## On the strain along [1-100] under uniaxial stress required for a given band gap of WMo2Se2S4 (P3m1)

The aim is to find the strain along [1-100] under uniaxial stress at which the band gap of WMo2Se2S4 (P3m1) equals 0.492 eV, within a tolerance of 0.009 eV. The calculations use PBE in CP2K 2026.2. The structures used here are those obtained from a previous relaxation with rev-vdW-DF2. The set of settings at which calculations were possible is limited to 0, +0.75, +1.5 and +2.25 %.

Calculated at 0 %, the value is 0.558 eV. A value that is too high at an extreme setting leaves only one direction open. Accordingly, +1.5 % was examined next, and it gave 0.436 eV.

Drawing a straight line through the two most recent results suggests about +0.81 %. The run is therefore made at +0.75 %, the nearest available setting, and yields 0.496 eV. The search is thus complete after three runs: +0.75 % gives 0.496 eV, which is within the tolerance.

The complete sequence of runs is given in the table that follows, beginning with the earliest.

| strain (%) | band gap (eV) |
|---|---|
| 0 | 0.558 |
| 1.5 | 0.436 |
| 0.75 | 0.496 |